Among 13 crystals of space group P2/m, I searched for the one whose maximum zone-centre phonon frequency without LO shift is 671.0 cm⁻¹, with a tolerance of 20.0 cm⁻¹. I calculated the maximum zone-centre phonon frequency without LO shift for each candidate in turn using PET-OMat-S in UPET.

From earlier calculations, I already knew the mean nearest-neighbour distance of each candidate. These values are listed here:

```json
[
  {"candidate": "Fe2CoPd", "mean nearest-neighbour distance (Å)": 2.602},
  {"candidate": "TiTaAl2", "mean nearest-neighbour distance (Å)": 2.866},
  {"candidate": "TiTaAg2", "mean nearest-neighbour distance (Å)": 2.845},
  {"candidate": "HfWMo2N4", "mean nearest-neighbour distance (Å)": 2.199},
  {"candidate": "Cu2Au3Pd2Si3", "mean nearest-neighbour distance (Å)": 2.484},
  {"candidate": "MnCoSb4", "mean nearest-neighbour distance (Å)": 2.577},
  {"candidate": "ScGaSeS2", "mean nearest-neighbour distance (Å)": 2.484},
  {"candidate": "BaSrCd4Sb4", "mean nearest-neighbour distance (Å)": 3.037},
  {"candidate": "Co2CuAg", "mean nearest-neighbour distance (Å)": 2.583},
  {"candidate": "NaScZn4As4", "mean nearest-neighbour distance (Å)": 2.575},
  {"candidate": "TiTaAl4", "mean nearest-neighbour distance (Å)": 2.729},
  {"candidate": "Mg3Zn3N4", "mean nearest-neighbour distance (Å)": 1.981},
  {"candidate": "LaAlInAu3", "mean nearest-neighbour distance (Å)": 2.842}
]
```

My choice was guided by a trend in earlier results for crystals of space group P2/m: those with a larger mean nearest-neighbour distance mostly have a lower maximum zone-centre phonon frequency without LO shift.

For Fe2CoPd, the first candidate, I got a maximum zone-centre phonon frequency without LO shift of 283.4 cm⁻¹. The value was too low. I therefore picked Mg3Zn3N4, with a smaller mean nearest-neighbour distance of 1.981 Å, and got 677.2 cm⁻¹. That meets the target of 671.0 cm⁻¹ within the tolerance, so this is the crystal I wanted, found after two runs.